At which biaxial strain in the (010) plane does the volume per atom of Pt2SiGe (Pmn2_1) reach 15.99 Å³, within 0.01 Å³? Calculations with PBE in GPAW 26.7.0 can answer this. Runs were possible at a fixed set of settings only. These were -1, -0.5, 0, +0.5 and +1 %.

The search begins at 0 %, with a result of 16.13 Å³. It is known that stretching a crystal usually gives it more volume. With the value too high, the search turns to -1 %. The result there is 15.99 Å³. That meets the target of 15.99 Å³, so the search is over.